Here we look for a crystal among 14 crystals of space group Imma that contain gallium with a density of 7.0 g/cm³, within 0.2 g/cm³, calculating the density with MACE-MPA-0 in MACE 0.3.16 candidate by candidate.

To guide the choice, the mean atomic mass is known for all candidates:

```json
[
  {"candidate": "LiTaGaS4", "mean atomic mass (u)": 55.1},
  {"candidate": "LuGaPb", "mean atomic mass (u)": 150.6},
  {"candidate": "InGaZnO4", "mean atomic mass (u)": 44.8},
  {"candidate": "MgAlGaO4", "mean atomic mass (u)": 26.4},
  {"candidate": "LuGaGe", "mean atomic mass (u)": 105.8},
  {"candidate": "ScGaN2", "mean atomic mass (u)": 35.7},
  {"candidate": "GaFe2O4", "mean atomic mass (u)": 35.1},
  {"candidate": "MgScGaO4", "mean atomic mass (u)": 29.0},
  {"candidate": "LuGaSn", "mean atomic mass (u)": 121.1},
  {"candidate": "ScHfAlGa", "mean atomic mass (u)": 80.0},
  {"candidate": "LiGaO2", "mean atomic mass (u)": 27.2},
  {"candidate": "MgGaInO4", "mean atomic mass (u)": 39.0},
  {"candidate": "GaInCdO4", "mean atomic mass (u)": 51.6},
  {"candidate": "LaGaO3", "mean atomic mass (u)": 51.3}
]
```

As a guide, earlier results show that crystals of space group Imma that contain gallium with a higher mean atomic mass mostly have a higher density.

1. The first crystal calculated is LuGaSn. Its density is 8.5 g/cm³.
2. That is too high, so the next candidate has a lower mean atomic mass: ScHfAlGa, with 80.0 u. It gives 7.1 g/cm³.

That matches 7.0 g/cm³ within the tolerance, so this crystal is the one sought, found after two runs.